For Al4CoCu2Ir (P4mm), we looked for the share of Al replaced by Ge at which the distance to the site's neighbours was 2.587 Å, give or take 0.005 Å. We ran PBEsol in VASP at one setting after another. We could only run calculations at 0, 6.25, 12.5 and 25 %, so we limited the search to these settings.

We began with a run at 0 %, which gave 2.558 Å. We had started at one end of the range, and the result there was already too low. Because no setting lay further out on that side, the search could only continue in the other direction. The next run used 6.25 % and returned 2.588 Å. The value lay within the tolerance, and the search was complete after two runs. Interpolating between the runs, we estimated that exactly 2.587 Å would be reached at about 6.04 %.